Which of the 9 crystals that contain tin has a density of 5.34 g/cm³, within 0.09 g/cm³? To answer this, candidates were calculated one after another with PBE in the unnamed code.

The mean atomic mass of every candidate is known in advance and is given in the following table.

```
candidate,mean atomic mass (u)
Si3Sn (Im-3m),51
Sn4AsSe (P4mm),105
Sn2Sb (P6/mmm),120
SnAs2 (R3m),90
ZnSn2N2 (P6/mmm),66
Sn2As3 (Amm2),92
Mg3Sn2N2 (Cmm2),48
Sn2F (Immm),85
Ag3SnSe (Pm-3m),104
```

Earlier data for crystals that contain tin suggest that the mean atomic mass and the density vary together: where the mean atomic mass is higher, the density is mostly higher as well. The choice of candidates followed this pattern. ZnSn2N2 was calculated first, with a density of 6.33 g/cm³. With the result above the target, the search moved to Mg3Sn2N2, whose mean atomic mass is lower at 48 u, and obtained 3.11 g/cm³. With the result below the target, the search moved to Si3Sn, whose mean atomic mass is higher at 51 u, and obtained 4.30 g/cm³. The search was therefore concluded without a match. The results, taken together with the guiding rule, place the mean atomic mass of the sought crystal between 51 u and 66 u, whereas no remaining candidate lies in that interval. Of the crystals examined, ZnSn2N2 came nearest, with 6.33 g/cm³.